This section determines the share of F replaced by H at which Cs2LiGaF6 (P-3m1) has a formation energy of -3.093 eV/atom, to within 0.100 eV/atom, using PET-MAD-S 1.6 calculations in UPET. I could run the calculations only at the following settings: 0, 16.7, 66.7 and 100 %.

The starting point was 100 %, where the value came out as -0.230 eV/atom. At the extreme setting used first, the result came out too high. This left settings on one side only, and the following run, at 16.7 %, gave -2.641 eV/atom. A linear estimate from the last two results puts the target near 1 %. I used the closest available setting, 0 %, which gave -3.107 eV/atom. This falls within the tolerance, and the search was complete.